Using PET-OMat-S in UPET, the maximum zone-centre phonon frequency without LO shift was computed candidate by candidate to find, among 11 crystals that contain indium, one at 930.18 cm⁻¹ within 10.00 cm⁻¹.

For each candidate, the bulk modulus had been obtained in earlier calculations. These values are shown below.

| candidate | bulk modulus (GPa) |
|---|---|
| AlGa2In3As6 (C2) | 53.48 |
| AlInCo4B4 (Cmmm) | 190.49 |
| AlGa2In2P5 (Cm) | 69.19 |
| InCoCu2 (P4mm) | 121.38 |
| In5SbAs3P (R3m) | 46.06 |
| ThIn4C4 (I4/m) | 110.12 |
| In4As2PN (R3m) | 58.08 |
| Al2GaIn2P5 (Imm2) | 71.14 |
| LiInCo4Se8 (F-43m) | 66.64 |
| InAuTeSe (R3m) | 37.05 |
| In2SbP (P-4m2) | 45.60 |

Candidates were chosen according to earlier findings for crystals that contain indium, in which a higher bulk modulus mostly accompanied a higher maximum zone-centre phonon frequency without LO shift.

1. We began with In2SbP, which gave 262.47 cm⁻¹.
2. Since the value fell short of the target, the next candidate was chosen with a higher bulk modulus. The calculation for AlInCo4B4 (190.49 GPa) yielded 929.88 cm⁻¹.

This crystal was therefore identified as the one sought, and the search ended after two runs.